**Density of Ni6Cu2AuSn3 (P-3m1) as a function of biaxial strain in the (0001) plane**

At what biaxial strain in the (0001) plane does the density of Ni6Cu2AuSn3 (P-3m1) come to 10.414 g/cm³, within 0.020 g/cm³? Calculations with MACE-MPA-0 in MACE answer this. The computed data cover only the settings -1, 0, +1 and +2 %.

The search starts at 0 %, with 10.308 g/cm³.

The value so far is too low. Since stretching a crystal usually lowers its density, the next run uses −1 %, which gives 10.420 g/cm³. This meets the target within the tolerance and concludes the search.